### A survey of crystals that contain silicon for a chosen formation energy

To find which of 12 crystals that contain silicon reaches a formation energy of -0.50 eV/atom within 0.06 eV/atom, the candidates are calculated one after another with CP2K at the PBE level.

Earlier calculations provide the volume per atom for every candidate, as summarised below.

```
candidate,structure,volume per atom (Å³)
SiAs2O7,P2_1/c,11.07
VPtSi,half-Heusler,16.49
ZrHfSiGeSe8,I-4,23.18
Si4GeSn3,R3m,26.52
SiSn,zinc blende,28.18
HfNi2Si2,I4/mmm,13.61
HfSiGe3SnP8,Pm,24.48
TiNbSiGe,Pm,15.95
TiTa2MoSi8,Pmm2,14.75
SiGe,R3m,22.08
Si7Ge2C,R3m,18.97
Zr5SiN8,R-3m,13.00
```

The choice of candidates was guided by earlier results for crystals that contain silicon, in which a larger volume per atom is mostly accompanied by a higher formation energy.

Beginning with Si4GeSn3, one obtains a formation energy of 0.19 eV/atom. The value lies above the target, which points to a candidate whose volume per atom is smaller. For SiGe, with 22.08 Å³, the result is 0.02 eV/atom. Too high a result leads next to TiNbSiGe, whose volume per atom of 15.95 Å³ is smaller, and the calculation gives -0.53 eV/atom. With a result of -0.53 eV/atom, TiNbSiGe satisfies the target of -0.50 eV/atom, and the search ends after three runs.